Search over share of As replaced by P for a target lattice parameter a of BAs (wurtzite)

This search looks for the share of As replaced by P at which BAs (wurtzite) reaches a lattice parameter a of 3.33 Å, within 0.01 Å. I ran the calculations with optB86b-vdW in VASP 6.6.1. Only the settings 0, 25, 50, 75 and 100 % are open to me for calculations.

Starting point: 75 %, result 3.24 Å.
The value is below the target. To find the direction, I tried 25 %, which gave 3.34 Å.
The result lies within the tolerance of the target, so no further runs are needed.
The exact target of 3.33 Å corresponds to roughly 30.0 %, interpolated between the runs.